**Share of As replaced by Ge as a control on the lattice parameter a of PtAs (NiAs type)**

We search for the share of As replaced by Ge that brings the lattice parameter a of PtAs (NiAs type) to 3.9362 Å within 0.0006 Å, using PBE in CP2K. Runs are available at 0, 6.25, 12.5 and 25 % and at no other setting.

Our first run uses 6.25 % and returns 3.9374 Å.

The result is too high. One point does not fix the direction, so we test 25 %, which yields 3.9216 Å.

The runs at 6.25 % and 25 % enclose the target. We choose 12.5 % in between and obtain 3.9344 Å.

Settings 6.25 % and 12.5 % are neighbours, and their results enclose the target of 3.9362 Å. Neither result lies within the tolerance, so the search stops without a match. The nearest result belongs to 6.25 % (3.9374 Å), and a straight line between the two reaches 3.9362 Å at roughly 8.8 %.